To find the crystal among 9 crystals of space group R3m whose maximum zone-centre phonon frequency without LO shift is 462.2 cm⁻¹, within 20.0 cm⁻¹, the candidates were calculated one by one with UPET 0.3.1 at the PET-OMat-S+D3(BJ) level.

The following table summarises the mean nearest-neighbour distance of each candidate as known from earlier calculations.

\begin{tabular}{lr}
\hline
candidate & mean nearest-neighbour distance (Å) \\
\hline
Al4TeSe2S & 2.4719 \\
Y2ScAlN4 & 2.2683 \\
ScSbTe2S & 2.7953 \\
AlGa2In2P5 & 2.4021 \\
Cd2TeSe & 2.6956 \\
In7Sb3As4 & 2.6942 \\
Ti2BrN2Cl & 2.2258 \\
Al7Sb3As4 & 2.5075 \\
Ga7Sb3As4 & 2.5079 \\
\hline
\end{tabular}

For crystals of space group R3m, earlier results indicate that a larger mean nearest-neighbour distance usually goes together with a lower maximum zone-centre phonon frequency without LO shift. This helped in deciding which candidate to try.

1. Starting with Ti2BrN2Cl, the maximum zone-centre phonon frequency without LO shift comes out as 604.6 cm⁻¹.
2. Because the last result is too high, AlGa2In2P5 was taken next, as its mean nearest-neighbour distance of 2.4021 Å is larger, and the calculation gives 444.8 cm⁻¹.

This value is sufficiently close to the target, so this crystal is the one the search was aiming for.